Biaxial strain in the (11-20) plane as a control on the minimum direct gap of Al2AsP (R3m)

This search looks for the biaxial strain in the (11-20) plane that brings the minimum direct gap of Al2AsP (R3m) to 2.06 eV within 0.01 eV. All runs use PBEsol in VASP. Only the settings 0, +0.5, +1 and +1.5 % were available for the runs.

A first run is made at 0 % and gives 2.09 eV. A value above the target came from the very first run, which used an extreme setting. Only the settings on the opposite side are left, and +1 % is tried next, giving 2.02 eV.

Linear estimation from the last two runs gives about +0.43 %. At +0.5 %, the closest setting available, the result is 2.06 eV. With this value inside the tolerance, the search stops after three runs.